MgCd5S6 (Cm): density against biaxial strain in the (010) plane

At what biaxial strain in the (010) plane does the density of MgCd5S6 (Cm) equal 4.33 g/cm³ to within 0.01 g/cm³? This is determined by r2SCAN calculations in the unnamed code. The set of permitted settings is restricted to -3.6, -2.4, -1.2 and 0 %.

The search begins at -3.6 %, where the value obtained is 4.48 g/cm³. The current result is too high, and stretching a crystal usually lowers its density. The search therefore moves to -1.2 %. Result: 4.38 g/cm³. From the last two runs a linear estimate gives about 0.0 %, so the next run is at 0 %, the nearest setting to it. It returns 4.33 g/cm³. The result lies within the tolerance, so the search ends here.